Searching films with (11-20) faces for a wanted surface energy

The task: among 11 films with (11-20) faces, find a crystal with a surface energy of 0.659 J/m², within 0.060 J/m². UPET with PET-MAD-S 1.6 calculates one candidate after another.

We know the mean nearest-neighbour distance of each candidate from earlier calculations, and the table shows these values.

```
candidate,crystal structure,film,mean nearest-neighbour distance (Å)
Hf2AsP(11-20),P6_3/mmc,5.5 Å,2.5096
SrHfN2(11-20),R-3m,9.9 Å,2.1933
InBSbN(11-20),R3m,7.2 Å,1.8328
HgCdTe2(11-20),P3m1,6.9 Å,2.7858
Cd2AsCl(11-20),P3m1,6.7 Å,2.5537
GaAlP2(11-20),P3m1,9.6 Å,2.3339
Si7C(11-20),P3m1,7.3 Å,2.1391
GaInAsP(11-20),R3m,6.1 Å,2.4337
MgZnSeS(11-20),P3m1,6.1 Å,2.3411
Sc2TaNbN4(11-20),P-6m2,6.2 Å,2.0830
HfMoN2(11-20),P-6m2,5.4 Å,2.1142
```

The choice follows a trend from earlier results for films with (11-20) faces: those with a larger mean nearest-neighbour distance mostly have a lower surface energy. The search starts with SrHfN2(11-20), whose surface energy comes out as 1.470 J/m². Since the value is too high, we choose GaInAsP(11-20), with a larger mean nearest-neighbour distance of 2.4337 Å. The calculation gives 0.648 J/m². The crystal thus fulfils the condition, and the search ends after two runs.